Tuning the strain along [010] under uniaxial stress to reach a chosen mean nearest-neighbour distance for BaTeF6 (Fdd2)

Using PBEsol in VASP, we searched for the strain along [010] under uniaxial stress at which the mean nearest-neighbour distance of BaTeF6 (Fdd2) equalled 2.113 Å within 0.001 Å. The available settings were -2, -1, 0, +1 and +2 %, and no calculations were made between or beyond them.

A first run was made at 0 %. It gave 2.121 Å.

Given a value that was too high, and given that stretching a crystal usually moves its atoms apart, the search moved to -2 %. The calculation returned 2.113 Å. The result was close enough to 2.113 Å, within the tolerance, and the search stopped here.